## Screening elemental crystals for a target transverse speed of sound

The search covers 16 elemental crystals. For each candidate, the unnamed code calculates the transverse speed of sound with r2SCAN. The target is 3.22 km/s, with a tolerance of 0.10 km/s.

The following table lists the mean nearest-neighbour distance of each candidate. These values come from earlier calculations.

```
candidate,structure,mean nearest-neighbour distance (Å)
Ag,P6_3/mmc,2.89
Hf,P6/mmm,2.94
Zr,fcc,3.21
Ir,fcc,2.72
Ta,bcc,2.86
Si,Ia-3,2.32
Os,hcp,2.68
Mo,bcc,2.73
Si,I4_1/amd,2.50
Tc,hcp,2.70
Ti,fcc,2.91
Si,diamond,2.36
Zr,hcp,3.19
Ba,bcc,4.39
Rh,fcc,2.69
Hf,fcc,3.16
```

Earlier results for elemental crystals show that those with a larger mean nearest-neighbour distance mostly have a lower transverse speed of sound. This guides the choice of candidates. Candidate one is Si (diamond). It yields 5.45 km/s. The value is too high. Zr (fcc) is calculated next, because its mean nearest-neighbour distance of 3.21 Å is larger. The result is 2.29 km/s. Fitting a straight line to the last two results gives a mean nearest-neighbour distance of about 2.96 Å. Of the candidates left, Hf (P6/mmm) is closest, with 2.94 Å. It yields 2.28 km/s. Hf (P6/mmm) breaks the expected tendency. Its result is further from the target than before. The mean nearest-neighbour distance is therefore not the only factor. Since the value is too low, the next crystal needs a smaller mean nearest-neighbour distance. Si (I4_1/amd) has a mean nearest-neighbour distance of 2.50 Å. Its calculated value is 4.14 km/s. A linear estimate from the last two results points to a mean nearest-neighbour distance of about 2.72 Å. The closest remaining candidate is Ir, with 2.72 Å. Its result is 3.26 km/s. Its result matches the target of 3.22 km/s within the tolerance. This crystal is the one sought.